The biaxial strain in the (0001) plane at which the mean nearest-neighbour distance of Mg4Zn3O7 (R3m) reaches 2.1118 Å, within 0.0008 Å, was determined from PBEsol calculations performed with VASP. Only the settings -0.5, 0, +0.5 and +1 % could be sampled in the calculations.

A value of 2.1165 Å resulted from the initial run at +0.5 %. The value obtained so far was too high. Since stretching a crystal usually moves its atoms apart, the search moved to -0.5 %, which gave 2.1061 Å. A straight line through the last two runs reaches the target at about +0.05 %. The nearest available setting, 0 %, gave 2.1113 Å. The target of 2.1118 Å is thus met within the tolerance, and the search was concluded after three runs.